We look for a crystal among 16 indium-doped crystals with a change in volume per atom of 1.570 %. A result within 0.200 % counts. Each candidate is calculated on its own with SevenNet-0 in SevenNet. The following table gives the distance to the site's neighbours of every candidate, taken from earlier calculations.

| candidate | crystal structure | defect | mean distance to neighbours (Å) |
|---|---|---|---|
| SiGeSn2C4 | P-4m2 | In-doped, cell of 32 atoms | 2.2052 |
| CdTe | zinc blende | In-doped, cell of 32 atoms | 2.9050 |
| WSiGe | I4mm | In-doped, cell of 27 atoms | 2.7649 |
| Si9Ge | R3m | In-doped, cell of 30 atoms | 2.5638 |
| Ga4SbAs3 | P3m1 | In-doped, cell of 32 atoms | 2.6782 |
| Si3Ge3N8 | P-6 | In-doped, cell of 28 atoms | 2.0705 |
| ZnCdHg2Te4 | Pmm2 | In-doped, cell of 32 atoms | 2.8794 |
| LiMg6GaO8 | P4/mmm | In-doped, cell of 32 atoms | 2.2131 |
| Ba2SnO4 | Pbam | In-doped, cell of 28 atoms | 2.3144 |
| GeS2 | I-42d | In-doped, cell of 48 atoms | 2.4921 |
| TiO2 | Pnnm | In-doped, −1.2% biaxial strain in the (100) plane, cell of 24 atoms | 2.1256 |
| Al10WMo | P312 | In-doped, cell of 36 atoms | 2.8690 |
| MgCdO2 | P-4m2 | In-doped, cell of 32 atoms | 2.1155 |
| PbTe | rock salt | In-doped, cell of 32 atoms | 3.2420 |
| Ge2SiN4 | Pm | In-doped, cell of 42 atoms | 2.0765 |
| Nb2SnC | P6_3/mmc | In-doped, cell of 32 atoms | 3.1426 |

Earlier results for indium-doped crystals show a trend. Those with a larger distance to the site's neighbours mostly have a smaller change in volume per atom. I used this to choose the next candidate.

Our first candidate is In-doped LiMg6GaO8, with a calculated change in volume per atom of 4.279 %.

Since the result is too high, we look for a larger distance to the site's neighbours. In-doped CdTe has 2.9050 Å. Its result is 0.303 %.

Fitting a straight line to the last two results, we expect the target at a distance to the site's neighbours of about 2.6845 Å. The best match left is In-doped Ga4SbAs3, with 2.6782 Å. This gives 1.614 %.

The value is close enough to 1.570 %. This crystal is the answer.